The task is to find the share of Ti replaced by Nb at which ZrTi2 (P-6m2) has a density of 6.3 g/cm³, to within 0.1 g/cm³. The answer is sought through PBEsol calculations in Quantum ESPRESSO. Runs can be performed only at 0, 25, 50, 75 and 100 %.

Starting at 75 %, one obtains 7.5 g/cm³. With the value too high and only one run available, the direction is unknown, and a second run at 100 % returns 8.1 g/cm³.

A straight line through the last two runs reaches the target at about 25 %. The nearest available setting, 25 %, gives 6.3 g/cm³. The result meets the target within the tolerance, and the search stops here, after three runs.